For ScAgF4 (P4/mmm), the pressure is varied until the band gap comes to 2.335 eV within 0.020 eV, with each run calculated by PBE in FLEUR MaX-R8.1. Relaxation of the structures had been done with PBEsol before this step. We can run the calculations at 0, 4, 8 and 16 GPa, and at no other settings.

At 0 GPa, the first result is 2.410 eV. Starting from an end setting gave a result that is too high. The search therefore proceeds in the one direction left open, to 8 GPa, where the result is 2.238 eV. From the last two runs, a straight line puts the target at about 3.5 GPa. Closest to that is 4 GPa, with a result of 2.328 eV. The search is complete after three runs, since the value meets the tolerance.